Using VASP with r2SCAN, I determine at which share of Mn replaced by Sc the volume per atom of Mn3AlC (Pm-3m) is 18.499 Å³, to within 0.300 Å³. The protocol allows runs at 0, 33.3, 66.7, 83.3 and 100 % and at no other settings.

I start at 33.3 %. The result is 14.960 Å³.

This is too low. With only one run, I cannot tell which way to go, so I try 83.3 % next. It gives 17.415 Å³.

I continue further in the same direction, to 100 %. The result is 18.343 Å³.

With this the target is met, and I close the search after three runs.